Which of these 13 films with (100) faces has a work function of 4.573 eV, within 0.090 eV? The work function is calculated with PBE in SIESTA, one candidate at a time. Earlier calculations already give the mean nearest-neighbour distance for every candidate, as listed here.

```
candidate        crystal structure                     film  mean nearest-neighbour distance (Å)
NbWO4(100)                    Cmmm                    7.0 Å                                1.951
TiSi2(100)                    Fddd                    6.0 Å                                2.504
LaIrSi3(100)                  I4mm                    6.4 Å                                2.546
RhIrO4(100)                   Cmmm                    9.6 Å                                1.960
CoCu2(100)                  I4/mmm                    4.9 Å                                2.368
NiCu6(100)                    C2/m                    8.4 Å                                2.490
TiNbO4(100)                   Cmmm                   13.2 Å                                1.926
TiNbMo3(100)                     –  13 Å, Nb at the surface                                2.673
NiPtSi2(100)                Pmn2_1                    7.0 Å                                2.331
NiIrSi2(100)                Pmn2_1                    5.2 Å                                2.320
NiPd2RuGe2(100)             P4/nmm                    7.3 Å                                2.486
PdF4(100)                   I4_1md                    9.9 Å                                1.917
PdPtSi2(100)                Pmn2_1                    5.3 Å                                2.420
```

Among films with (100) faces, a larger mean nearest-neighbour distance has mostly gone with a smaller work function in earlier results. That is a useful guide for picking the next candidate.

The search starts with LaIrSi3(100), which gives 3.821 eV.

To bring the value up, a crystal with a smaller mean nearest-neighbour distance is needed. PdPtSi2(100), with a mean nearest-neighbour distance of 2.420 Å, gives 4.559 eV.

So this is the crystal in question, and the search stops after two runs.